The question is which strain along [001] under uniaxial stress brings the band gap of Si2GeO6 (C222) to 7.66 eV, within 0.01 eV. Each run uses GLLB-SC in GPAW. Structures were relaxed beforehand with PBEsol. Available settings for runs: -0.8, 0, +0.8 and +1.6 %, and none in between.

At +0.8 %, the result is 7.70 eV. One run cannot tell which way lowers the value. A run at -0.8 % gives 7.77 eV. A straight line through the last two runs reaches the target at about +1.71 %. The nearest available setting, +1.6 %, gives 7.66 eV. The result lies within tolerance, and the search is complete after three runs.

Every run described, listed in order:

| strain (%) | band gap (eV) |
|---|---|
| 0.8 | 7.70 |
| -0.8 | 7.77 |
| 1.6 | 7.66 |